Question: at which biaxial strain in its plane does the work function of LaTe3 (single layer) reach 5.12 eV, within 0.01 eV? Answered with PBE calculations in VASP. Runs are limited to -1, -0.5, 0, +0.5 and +1 %.

At 0 % the calculation gives 5.09 eV. The value is below the target, and the direction is not yet known. Second run at −0.5 % gives 5.04 eV. A straight line through the last two runs reaches the target at about +0.30 %. Nearest available setting: +0.5 %, giving 5.14 eV. Neither 0 % nor +0.5 % gives a result within the tolerance, although the target of 5.12 eV lies between them and no setting lies between the two. The nearer result comes from +0.5 %: 5.14 eV. Interpolating linearly gives roughly +0.30 % for the setting that would hit the target.

All runs described above are listed below in the order in which they were made.

| strain (%) | work function (eV) |
|---|---|
| 0 | 5.09 |
| −0.5 | 5.04 |
| 0.5 | 5.14 |